Among 12 films that contain gallium, a crystal with an ionisation energy of 5.247 eV (tolerance 0.050 eV) is sought. Each candidate is calculated separately with HSEsol in VASP. The crystal structures were relaxed beforehand with PBEsol.

Values of band gap for all candidates are available from earlier calculations and are given in the table.

```
candidate,crystal structure,film,band gap (eV)
GaAlAs2(11-20),P3m1,10.0 Å,1.936
Ga2BiSb(110),–,"9 Å, Sb at the surface",0.687
Ga4InSbAs4(11-20),R3m,8.3 Å,1.447
AlGaPN(11-20),P3m1,5.2 Å,2.032
GaInAs2(100),Pmn2_1,4.2 Å,2.200
GaIn2As3(100),I-4m2,8.4 Å,1.503
AlGa3InAs5(010),Imm2,8.1 Å,1.541
Al3Ga2As3P2(100),Imm2,7.9 Å,1.729
Ga2In2SbAsN2(11-20),–,"7 Å, Sb at the surface",0.437
AlGa2SbAs2(010),Imm2,8.3 Å,1.331
Ga3AlN4(010),Cm,7.9 Å,3.213
GaCuSe2(110),I-42d,7.9 Å,2.076
```

In earlier results for films that contain gallium, crystals with a larger band gap mostly also had a higher ionisation energy, and this is used to direct the search.

Candidate 1: Ga2In2SbAsN2(11-20). Calculated ionisation energy: 4.790 eV. To raise the result, AlGa2SbAs2(010) is chosen, whose band gap is larger (1.331 eV). Its value is 5.246 eV. The value lies within the tolerance around the target of 5.247 eV, so this crystal is the one sought.